Sought is the strain along [11-20] under uniaxial stress at which WSiC2 (P3m1) has a volume per atom of 11.64 Å³, within 0.01 Å³. Calculations with PET-OMat-S in UPET 0.3.1 are used. Runs are restricted to -0.5, 0, +0.5 and +1 %, and no other settings can be used.

The first run, at 0 %, gives 11.67 Å³. It is known that stretching a crystal usually gives it more volume. With the current value too high, −0.5 % was therefore chosen next, and 11.64 Å³ was obtained. With this, 11.64 Å³ is matched within the tolerance after two runs, and the search is closed.